**How the biaxial strain in the (111) plane can be chosen to give SrSnO3 (cubic perovskite) a set density**

The question for SrSnO3 (cubic perovskite) is this: at which biaxial strain in the (111) plane does its density come to 6.153 g/cm³, within 0.020 g/cm³? Calculations with r2SCAN in VASP will tell us. The only settings at which we can run the calculation are -1.5, 0, +1.5 and +3 %.

The first run, at 0 %, gives 6.279 g/cm³. To correct a value that is too high, we use the fact that stretching a crystal usually lowers its density. It points to +3 % as the next setting, for which we find 6.037 g/cm³. The straight line through the two most recent runs crosses the target at about +1.6 %. Taking the closest available setting, +1.5 %, we find 6.158 g/cm³. The result therefore lies close enough to the target of 6.153 g/cm³, and we stop after three runs.